### Screening crystals that contain nitrogen by transverse speed of sound

Using MACE-MPA-0 in MACE, we searched among 16 crystals that contain nitrogen for one whose transverse speed of sound is 4.5 km/s, allowing a deviation of 0.1 km/s, and calculated the candidates one by one.

The following table lists the candidates together with their mean atomic mass, known in advance.

| candidate | mean atomic mass (u) |
|---|---|
| La3YN (Pm-3m) | 103.93 |
| Hf2NbC2N (P3m1) | 81.32 |
| ZrTi3N4 (Pm-3m) | 36.36 |
| YZrN2 (R-3m) | 52.04 |
| YScIn2N4 (R-3m) | 52.44 |
| ZrTa2N3 (I4/mmm) | 82.52 |
| Al3P2N (P3m1) | 26.15 |
| TiMoCN (P3m1) | 42.46 |
| Sc4InN5 (R-3m) | 36.47 |
| Zr2Hf2CN3 (P-3m1) | 74.18 |
| ZrTaNb5N7 (Cm) | 59.63 |
| Sc2AlN3 (C2/m) | 26.49 |
| Ti2VW3N6 (Imm2) | 65.19 |
| ZrTi2N3 (C2/m) | 38.16 |
| CrN (rock salt) | 33.00 |
| TaNb3N4 (P3m1) | 64.46 |

The selection was guided by the trend seen earlier for crystals that contain nitrogen, in which a higher mean atomic mass mostly comes with a lower transverse speed of sound.

We began with La3YN and obtained a transverse speed of sound of 2.2 km/s.

This is too low, so we turned next to a crystal with a lower mean atomic mass, namely YScIn2N4, whose mean atomic mass is 52.44 u. It gave 3.4 km/s.

That was lower than wanted, so the search continued with Sc2AlN3, which has a lower mean atomic mass at 26.49 u. Its result was 5.8 km/s.

The last two results, joined by a straight line, suggest a mean atomic mass of about 40.55 u. The nearest remaining candidate is TiMoCN (42.46 u), for which we found 4.1 km/s.

Drawing a straight line through the two most recent results points to a mean atomic mass of roughly 38.70 u. Among the candidates left, ZrTi2N3 lies closest, at 38.16 u, and its calculation returned 4.6 km/s.

With this result the sought crystal had been found, and no further candidates were examined.